Calculations with LDA in Elk 10.4.9 search 12 crystals that contain tungsten for a density of states near the Fermi level of 0.33 states/eV per atom, within 0.03 states/eV per atom. One candidate is calculated at a time. Before the calculations, all structures were relaxed with r2SCAN. The table lists the candidates with their known mean atomic mass.

| candidate | mean atomic mass (u) |
|---|---|
| Ta3WSi2Ge2 (Pm) | 116.01 |
| WMo3N2 (Imm2) | 83.28 |
| TiWSi2 (Pmn2_1) | 71.97 |
| TaNbW2 (P2/m) | 160.38 |
| AlW (Cmme) | 105.41 |
| ZrVW (Imma) | 108.67 |
| NbW3 (Cu3Au type) | 161.11 |
| NbWMo2 (P4/mmm) | 117.16 |
| VWSi4 (C2/m) | 57.85 |
| TiWC (P3m1) | 81.24 |
| WAs (I4_1md) | 129.38 |
| CaWO3 (cubic perovskite) | 54.38 |

The search was guided by earlier results for crystals that contain tungsten. In these, the density of states near the Fermi level is mostly higher where the mean atomic mass is higher.

The search begins with WAs, which gives 0.65 states/eV per atom. This is too high. A crystal with a lower mean atomic mass is next. This is AlW, with a mean atomic mass of 105.41 u. It gives 0.61 states/eV per atom. This lies above the target. A lower mean atomic mass is needed. TiWC has 81.24 u and gives 0.37 states/eV per atom. A linear estimate from the last two results gives a mean atomic mass of about 77.21 u. The closest remaining crystal is TiWSi2, at 71.97 u. Its result is 0.48 states/eV per atom. The value for TiWSi2 moved away from the target, against expectation. The mean atomic mass is therefore not the whole story. The search goes on. A lower mean atomic mass should bring the value down, so VWSi4 is chosen, with 57.85 u. Its result is 0.33 states/eV per atom. The crystal meets the condition. The search took five runs.